## Searching crystals that contain aluminium for a target band gap

Using HSE06 in VASP, we calculate the band gap of 12 crystals that contain aluminium one after the other until one of them comes within 0.1 eV of 1.9 eV. We took the structures as relaxed with r2SCAN and did not relax them again. Below are the candidates together with their known mean atomic mass.

| candidate | structure | mean atomic mass (u) |
|---|---|---|
| NaAlTeS | Pmm2 | 52.41 |
| AlGa5As2N4 | P3m1 | 48.46 |
| ScAlN2 | Pmmn | 24.99 |
| GaAl3As4 | P-43m | 56.29 |
| Sc3Al3Ga2B4N12 | P3 | 23.61 |
| Al8AsP7 | Cm | 31.72 |
| Al2GaPN2 | Cm | 30.45 |
| AlGaIn2SbP3 | Pmm2 | 67.63 |
| Sc2AlGaN4 | P2/m | 30.33 |
| AlGaIn4P6 | P3m1 | 61.82 |
| AlCd2AgSe4 | Pmm2 | 84.44 |
| Al5InSb4As2 | P3m1 | 73.88 |

In crystals that contain aluminium, as earlier results show, the band gap mostly decreases as the mean atomic mass becomes higher. This served as our guide in the search.

We start with AlCd2AgSe4, which gives 0.6 eV. The result is below the target. We therefore pick NaAlTeS, whose mean atomic mass is lower at 52.41 u, and obtain 1.0 eV. The last result falls short, so we go to Al2GaPN2, where the mean atomic mass is lower (30.45 u). The calculation gives 0.9 eV. With Al2GaPN2 the value went the wrong way, contrary to the rule of thumb. This shows that the mean atomic mass alone does not decide the result, and the search goes on. Since the value is too low, the next choice is Sc3Al3Ga2B4N12, with a lower mean atomic mass of 23.61 u. Its result is 3.1 eV. A linear estimate from the last two results gives a mean atomic mass of about 27.34 u. The closest remaining candidate is ScAlN2, at 24.99 u. It gives 2.0 eV. Since this crystal meets the target, we stop here.